For Si2GeN4 (Pm), the biaxial strain in the (010) plane giving a volume per atom of 10.72 Å³ within 0.02 Å³ is sought through PET-OMAD-S calculations in UPET 0.3.1. Runs are available at -2.25, -1.5, -0.75 and 0 % and at no intermediate values.

A first calculation at 0 % returns 11.08 Å³.

The value so far is too high. Since stretching a crystal usually gives it more volume, the next run uses −1.5 % and gives 10.83 Å³.

From a straight line through the two latest results, the target lies near −2.16 %. We use −2.25 %, the closest setting, and obtain 10.71 Å³.

This value is within the tolerance, and the search stops here after three runs.